## Matching a target density within a set of crystals of space group Pm

The question here is which of 12 crystals of space group Pm has a density of 3.9 g/cm³ to within 0.3 g/cm³. We calculate the density candidate by candidate with r2SCAN, using VASP.

The table below gives the mean atomic mass of each candidate, which is known beforehand.

```
candidate	mean atomic mass (u)
HfNiRu2Si4	68.96
Al7Ga2InSb6As4	73.67
Na6Mn2AsPC2O14	23.14
Rb2Y2S3O	57.62
TaNbN2	75.47
In2Ag3Au	125.04
AlGaInBP4	43.28
Ga2InAs3	79.84
HfNb3Si2Ge2	82.33
Ni3Cu2AuSn2	92.20
Sc3Al3B2N8	21.84
Si2SnPbO8	42.51
```

For crystals of space group Pm, earlier results indicate that the density is mostly higher where the mean atomic mass is higher. We rely on this when choosing candidates. The search starts with TaNbN2, which gives 11.0 g/cm³. Since the value is too high, the next candidate should have a lower mean atomic mass. We chose Sc3Al3B2N8, with 21.84 u, and found 3.4 g/cm³. The last two results, joined by a straight line, suggest a mean atomic mass of about 25.37 u. Among the remaining crystals, Na6Mn2AsPC2O14 with 23.14 u is closest. Its result is 3.2 g/cm³. Na6Mn2AsPC2O14 does not follow the rule of thumb: its result lies further from the target, so the mean atomic mass is not the whole story. The search continues. Since the value is too low, the next candidate should have a higher mean atomic mass. We chose AlGaInBP4, with 43.28 u, and found 3.8 g/cm³. The result falls within the tolerance, so this is the crystal the search was after.